We looked for the biaxial strain in the (100) plane that brings the density of HfTi7N8 (P2/m) to 7.15 g/cm³, with a tolerance of 0.01 g/cm³, using GFN1-xTB in tblite. Our choice was restricted to the settings we could actually run, which were -1.5, -1, -0.5 and 0 %.

The run at 0 % comes out at 7.02 g/cm³.
Our current value is too low. From physics we expect that stretching a crystal usually lowers its density. Following that, we chose −1 %, and it gave 7.10 g/cm³.
From a straight line through the last two runs we expect the target at about −1.63 %. The nearest setting is −1.5 %, giving 7.14 g/cm³.
This meets the target of 7.15 g/cm³ within the tolerance, which ends the search.